## Setting the density of AlNi (CsCl type) by biaxial strain in the (111) plane

The aim is the biaxial strain in the (111) plane at which the density of AlNi (CsCl type) comes to 5.99 g/cm³, within 0.01 g/cm³. The runs use PBE in VASP 6.6.1. No setting other than -1.5, -0.75, 0, +0.75 and +1.5 % can be run.

A first calculation at 0 % returns 5.88 g/cm³. So far the result is too low. Because stretching a crystal usually lowers its density, the search moves to -0.75 %. The result there is 5.95 g/cm³.

By a linear estimate the target lies at about -1.18 %. The run at -1.5 %, the nearest setting, gives 6.02 g/cm³. The settings -1.5 % and -0.75 % are neighbours, and the target of 5.99 g/cm³ falls between their results. Neither is within tolerance. The best available is -1.5 %, with 6.02 g/cm³. Interpolation between the two suggests about -1.18 %.